At what biaxial strain in the (001) plane does the density of KHf2BiO6 (Amm2) reach 7.818 g/cm³, to within 0.020 g/cm³? We answer this with calculations using PBE in VASP. Only the settings 0, +1.5, +3 and +4.5 % are open to calculation, and no values in between can be tried.

Our first calculation is made at +1.5 %. It gives 7.943 g/cm³. So far the value is too high. Physics gives a clear hint here: stretching a crystal usually lowers its density. Following that hint, we move to +3 % and obtain 7.805 g/cm³. This is within the tolerance, and the search ends here after two runs. For exactly 7.818 g/cm³, interpolation between the runs suggests a setting of about +2.86 %.